**Target density of Cu2SeO (P-4m2): search over biaxial strain in the (001) plane**

The biaxial strain in the (001) plane at which the density of Cu2SeO (P-4m2) comes to 6.061 g/cm³, within 0.010 g/cm³, is sought. Calculations were performed with PET-OMat-S in UPET. No settings other than -1.6, -0.8, 0, +0.8 and +1.6 % were considered in the calculations.

The value obtained in the first run, at +1.6 %, is 5.887 g/cm³. The next run used 0 %, which gave 6.001 g/cm³. This setting was chosen on the side indicated by physics, since stretching a crystal usually lowers its density and the preceding value was too low.

By a linear estimate from the last two runs, the target lies at about -0.84 %. The run is made at the nearest available setting, -0.8 %, and gives 6.056 g/cm³. The deviation from the target is within the tolerance. The search was therefore closed.